## Ionisation energy of HfO2 (P4_2/nmc) as a function of thickness of a film with (100) faces

A target ionisation energy of 5.787 eV, with a tolerance of 0.050 eV, is set for HfO2 (P4_2/nmc). The required thickness of a film with (100) faces is located by calculations with HSE06@PBE in GPAW. The geometries used here were obtained from an earlier relaxation with PBEsol. Only the settings 5.3, 8.9, 12.4 and 16 Å are available for runs.

The initial calculation is performed at 8.9 Å and yields 6.244 eV. The value lies above the target. To establish the direction, a further run is made at 12.4 Å, which gives 6.608 eV.

The search is reversed after a step in the wrong direction, and 5.3 Å is calculated next, giving 5.796 eV. At 5.3 Å, the value of 5.796 eV lies within the tolerance of the target, and the search is ended after three runs.

The runs described above are collected in the following table in chronological order.

```
thickness (Å)  ionisation energy (eV)
8.9                             6.244
12.4                            6.608
5.3                             5.796
```